### Which biaxial strain in the (001) plane gives YSc2InN4 (Pmm2) the density I want

To find the biaxial strain in the (001) plane at which the density of YSc2InN4 (Pmm2) comes to 5.622 g/cm³, give or take 0.010 g/cm³, I did a series of PBE runs in VASP. I have 0, +0.8, +1.6 and +2.4 % to choose from when setting up runs, and nothing in between.

First run: 0 %, result 5.695 g/cm³. The result so far is too high. Since stretching a crystal usually lowers its density, I moved to +1.6 %, which gives 5.562 g/cm³. By a straight line through the two latest results the target lies at about +0.88 %. At +0.8 %, the closest available, I get 5.628 g/cm³. This lies within the tolerance, which ends the search after three runs.